### Adjusting biaxial strain in the (0001) plane to obtain a given density for AlGa2P3 (P3m1)

The aim is to find, by calculation with PBE+D4 in VASP, the biaxial strain in the (0001) plane for which the density of AlGa2P3 (P3m1) equals 3.464 g/cm³ within 0.010 g/cm³. Calculations are available at -1.2, 0, +1.2 and +2.4 % and at no other settings.

At +2.4 %, the starting point, the result is 3.441 g/cm³. The value so far is too low. Since stretching a crystal usually lowers its density, the next setting is +1.2 %, which gives 3.504 g/cm³. The neighbouring settings +1.2 % and +2.4 % bracket the target of 3.464 g/cm³, yet neither result lies within the tolerance. The closer of the two is +2.4 %, with 3.441 g/cm³. A straight line between the two results reaches the target at about +2.0 %.